**Mean nearest-neighbour distance of ZnO (zinc blende) as a function of biaxial strain in the (111) plane**

At which biaxial strain in the (111) plane does the mean nearest-neighbour distance of ZnO (zinc blende) come to 1.9928 Å? The answer is found by calculations with PBE in ABINIT. A deviation of up to 0.0006 Å is accepted. The available settings are limited to -1.5, -1, -0.5 and 0 %.

The starting setting is −1 %. The calculated value there is 1.9889 Å. The value so far is too low. Since stretching a crystal usually moves its atoms apart, the next setting is taken from the side this points to. That setting is −0.5 %. It gives 1.9930 Å. The result is close enough to the target. The search finishes after two runs.